# P (Pm-3m): the volume per atom at which a target pressure is reached

It is to be determined at which volume per atom a pressure of -9 GPa ± 2 GPa is obtained for P (Pm-3m). LDA calculations are run in the unnamed plane-wave code for this. No settings other than 12.279, 12.837, 13.953 and 15.628 Å³ are accessible for the runs.

At 12.837 Å³, a value of 14 GPa is found in the first run.

Because a smaller volume means a higher pressure, a value that is too high indicates on which side the next setting should lie. The setting 13.953 Å³ was taken and yielded 1 GPa.

From a straight line through the last two results, the target is expected near 14.81 Å³. The run is made at 15.628 Å³ and gives -10 GPa.

-10 GPa at 15.628 Å³ is within the tolerance, so the target is met.